Selecting from crystals that contain copper by Young's modulus

For 11 crystals that contain copper, the question is which one has a Young's modulus of 223.41 GPa, give or take 7.00 GPa. The Young's modulus of each candidate is calculated in turn with MACE-MPA-0 in MACE.

Earlier calculations give the volume per atom for every candidate, as listed here.

| candidate | volume per atom (Å³) |
|---|---|
| Rb4CuIrC4 (P-3m1) | 26.1 |
| Ta3Cu4 (I4/mmm) | 14.7 |
| Zr2CuOs (P4/mmm) | 17.7 |
| Mg2ZnCu3 (R-3m) | 15.0 |
| Co2NiCu3Ir2 (P2) | 12.4 |
| CoCu4 (C2/m) | 11.8 |
| CdCu2GeTe4 (Ama2) | 30.1 |
| VCu2Sn (Ama2) | 14.9 |
| Co2Cu (P-3m1) | 11.2 |
| Al6Cu2Ru (I4/mmm) | 16.5 |
| ScIn2Cu3O6 (P-3m1) | 13.9 |

The choice of candidates follows a pattern seen in earlier results for crystals that contain copper: a larger volume per atom mostly comes with a lower Young's modulus.

1. The first candidate is VCu2Sn, and its Young's modulus comes out as 104.06 GPa.
2. The result falls short of the target. Moving to a smaller volume per atom, the next candidate is Co2Cu (11.2 Å³), which gives 224.89 GPa.

Here the search is complete. This is the crystal that matches 223.41 GPa.